Using PBEsol in the unnamed code, we search for the biaxial strain in the (110) plane at which the maximum zone-centre phonon frequency without LO shift of ZnCdTe2 (P-4m2) equals 167.87 cm⁻¹ within 0.60 cm⁻¹. You can only run the calculation at the following settings: -2.4, -1.2, 0, +1.2 and +2.4 %.

The first run, at 0 %, gives 171.42 cm⁻¹. The value lies above the target, and one run alone does not show the direction. So we also calculate at -2.4 % and get 179.28 cm⁻¹. The linear estimate from the last two runs is about +1.1 %. Of the available settings, +1.2 % is nearest. It gives 169.87 cm⁻¹. A linear estimate based on the last two runs points to about +2.0 %. We take the nearest available setting, +2.4 %, which gives 168.19 cm⁻¹. This is within the tolerance, so the search ends here.